**Selecting from crystals of space group Pm by mean nearest-neighbour distance**

The target is a mean nearest-neighbour distance of 2.487 Å, within 0.030 Å, among 10 crystals of space group Pm. Each candidate is calculated separately with PBE in the unnamed plane-wave code.

The table lists the known mean atomic mass of every candidate.

```
candidate	mean atomic mass (u)
Zr3TiAl3Sn	65.15
Ni3PtSi3Ge	66.01
HfGeSn4N8	59.86
Si5GeP8	32.92
Ti4CoPt3Si8	66.27
ZrSi5N8	24.55
Hf2Ti2VSi3	73.49
ZnSnF6	37.26
Si2GeSn3N8	42.64
HfSi5C6	32.58
```

Earlier results for crystals of space group Pm show that those with a higher mean atomic mass mostly have a larger mean nearest-neighbour distance. This guides the choice.

The first result, for Ni3PtSi3Ge, is 2.345 Å.

The value is too low, so Hf2Ti2VSi3 is tried next for its higher mean atomic mass of 73.49 u. It gives 2.548 Å.

The last two results, joined by a straight line, suggest a mean atomic mass of about 71.24 u. Among the rest, Ti4CoPt3Si8 (66.27 u) is nearest. It gives 2.433 Å.

The results so far and the rule that guided the search place the wanted mean atomic mass between 66.27 u and 73.49 u, but no untried candidate falls in that range. The closest result, after three runs, was that of Ti4CoPt3Si8, at 2.433 Å.